Using SIESTA at the AM05 level, we calculate the formation energy of 11 crystals that contain aluminium one at a time until a value of -0.831 eV/atom, within 0.100 eV/atom, is found. The candidates are listed below together with their volume per atom, as obtained in earlier calculations.

| candidate | structure | volume per atom (Å³) |
|---|---|---|
| Al3Ag | P-3m1 | 16.0 |
| ZrAlAu | Imma | 17.7 |
| Al6Ni3PtRh2 | Pmm2 | 12.7 |
| Al2PN | P3m1 | 15.1 |
| Ti4Al7Co | Imm2 | 15.0 |
| Al2W | antifluorite | 18.5 |
| AlGaO3 | R3c | 9.2 |
| AlB6Sb3N4 | Cm | 12.1 |
| YScAl2O6 | R32 | 9.8 |
| Al5AsP4 | Cm | 21.2 |
| AlIn3Ni2 | Cmmm | 18.1 |

For crystals that contain aluminium, earlier data suggest that the formation energy is mostly higher where the volume per atom is larger, which is used to direct the search.

The initial calculation, for Al3Ag, returns a formation energy of -0.025 eV/atom.

As this exceeds the target, a crystal with a smaller volume per atom is chosen next: Al6Ni3PtRh2, with 12.7 Å³, which gives -0.842 eV/atom.

This crystal thus satisfies the target, and the search ends after two runs in total.